Aim: to find which of 13 crystals that contain oxygen has a volume per atom of 11.26 Å³, within 0.40 Å³. The volume per atom is calculated with MACE-MPA-0 in MACE 0.3.16, one candidate at a time.

The mean atomic mass of each candidate is already known and is listed below.

<table>
<tr><th>candidate</th><th>structure</th><th>mean atomic mass (u)</th></tr>
<tr><td>Cu4SiGeSn2O12</td><td>R3</td><td>39</td></tr>
<tr><td>Bi4SbIO4</td><td>C2/m</td><td>115</td></tr>
<tr><td>ZrHfSnPb3O9</td><td>Cm</td><td>77</td></tr>
<tr><td>MgZn3O4</td><td>Cm</td><td>36</td></tr>
<tr><td>K4PbO4</td><td>P-1</td><td>48</td></tr>
<tr><td>SrSn2PbO6</td><td>I-42m</td><td>63</td></tr>
<tr><td>HfTa3Se3O5</td><td>Pmm2</td><td>87</td></tr>
<tr><td>CsAgO</td><td>I4/mmm</td><td>86</td></tr>
<tr><td>AlCdCuO3</td><td>P3m1</td><td>42</td></tr>
<tr><td>ScGaO3</td><td>R-3c</td><td>33</td></tr>
<tr><td>Mg3CuO4</td><td>Cm</td><td>25</td></tr>
<tr><td>KInCu2O4</td><td>Amm2</td><td>43</td></tr>
<tr><td>ZnCd5O6</td><td>Cm</td><td>60</td></tr>
</table>

Within crystals that contain oxygen, the mean atomic mass and the volume per atom have so far tended to rise together, those with a higher mean atomic mass mostly having a larger volume per atom. This informs the selection.

The calculation of ZrHfSnPb3O9, as first candidate, yields 14.76 Å³. Since the value lies above the target, ZnCd5O6 is chosen for its lower mean atomic mass of 60 u. Its result is 15.33 Å³. The outcome for ZnCd5O6 runs counter to the expected tendency. Clearly more than the mean atomic mass matters here. The search is continued. Since the value lies above the target, Cu4SiGeSn2O12 is chosen for its lower mean atomic mass of 39 u. Its result is 10.45 Å³. On a linear estimate the target corresponds to a mean atomic mass of about 42 u. Among those left, AlCdCuO3 lies closest with 42 u. Its result is 10.93 Å³. The result matches the target of 11.26 Å³, so this crystal is the one looked for, found after four runs.